## Finding the right pressure for a chosen refractive index in GeN2 (Pa-3)

The aim is to find the pressure that gives GeN2 (Pa-3) a refractive index of 2.65, within 0.01. This is worked out with a series of calculations using PBEsol in the unnamed code. The choice is limited to the settings that can actually be calculated, namely 0, 5, 10, 15 and 20 GPa.

At 0 GPa, the first calculation comes out at 2.73. The opening run sat at one end of the range of settings, and its value was too high. With only one direction left to explore, we move to 10 GPa, which produces 2.65. With this result inside the tolerance, the search is complete after two runs.